### Biaxial strain in the (0001) plane and the mean nearest-neighbour distance of Mo2GePbTe6 (R3)

The aim of this series of runs is to find the biaxial strain in the (0001) plane at which the mean nearest-neighbour distance of Mo2GePbTe6 (R3) reaches 2.7772 Å, within 0.0006 Å. Each run is a rev-vdW-DF2 calculation in VASP. Runs can be carried out at 0, +1, +2 and +3 % and at no other settings.

The initial run is made at 0 % and gives 2.7739 Å. The value so far was too low, and since stretching a crystal usually moves its atoms apart, the search moved to +1 %, which gave 2.7771 Å. This is within the tolerance of the target, so the search ended here after two runs.